We look among 13 crystals of four elements for one whose density equals 6.112 g/cm³ to within 0.100 g/cm³. Each candidate in turn receives a PBE+D3(BJ) calculation in VASP.

The table below gives the known mean atomic mass of each candidate.

```
candidate     structure  mean atomic mass (u)
HfVPtSe6           P3m1                  99.8
Bi2Sb2TeS5           Cm                  94.9
TiNbSeS3           P3m1                  52.7
ReMoSn2S8          P3m1                  64.7
Sb2As2Te3Se3         Pm                 101.3
Hf3TiSe5S3         P3m1                  89.5
W3SnSe4S4          Pmm2                  92.9
Sc2TeSeO            R3m                  62.5
BeCdHgTe3          P3m1                 117.5
ZrVSe2S2          P-3m1                  60.7
HfW3Te3Se5           Pm                 125.6
Ga3InSe3S          P3m1                  74.1
InB5Sb3N3            C2                  48.0
```

For crystals of four elements, previous results indicate that mean atomic mass and density mostly rise together, so that a higher mean atomic mass points to a higher density. This serves as a guide in the search. The search starts with BeCdHgTe3. Its density is 6.436 g/cm³. This result is too high, so we turn to a crystal with a lower mean atomic mass: Sb2As2Te3Se3, whose mean atomic mass is 101.3 u. It gives 6.102 g/cm³. Sb2As2Te3Se3 meets the target with 6.102 g/cm³, after two runs.